# Which biaxial strain in the (010) plane gives HfTiGe2O8 (C2/m) the wanted minimum direct gap

The aim was to find the biaxial strain in the (010) plane at which the minimum direct gap of HfTiGe2O8 (C2/m) reached 3.16 eV, within 0.01 eV. Calculations with G0W0@PBE in VASP were used. All structures were taken from prior relaxations with r2SCAN. Runs were possible only at -2, -1, 0, +1 and +2 %.

The search started at 0 %, which gave 3.13 eV. The value was below the target. With a single run the direction was unknown, so a second run followed at -2 %, giving 3.19 eV.

A linear estimate from the last two runs put the target near -1.0 %. The run at -1 %, the closest setting available, gave 3.16 eV. With 3.16 eV at -1 %, the target of 3.16 eV was reached after three runs.